Which of these 11 crystals of space group Im-3m has a longitudinal speed of sound of 3.392 km/s, within 0.100 km/s? We find out by calculating one candidate after another with PET-MAD-S 1.6 in UPET 0.3.1. For every candidate, the volume per atom is available from earlier calculations. They are listed below.

| candidate | volume per atom (Å³) |
|---|---|
| AlGa3F12 | 12.9 |
| La4MgZn3 | 27.5 |
| Cs3RbCl4 | 34.5 |
| Al4RhRu3 | 13.3 |
| TiV3Rh12 | 13.5 |
| MgSc3Ag4 | 19.7 |
| Ti3W5 | 16.0 |
| NbV3Rh12 | 13.7 |
| Th4As3P | 23.7 |
| Mg4Ag3Au | 17.7 |
| Ta7Nb | 18.2 |

The choice is guided by earlier results for crystals of space group Im-3m, in which a larger volume per atom mostly meant a lower longitudinal speed of sound.

Mg4Ag3Au first. Its longitudinal speed of sound is 3.981 km/s. Above target. Next is Ta7Nb, with a larger volume per atom of 18.2 Å³. Result: 3.345 km/s. That matches the target of 3.392 km/s, so this crystal is the one, found after two runs.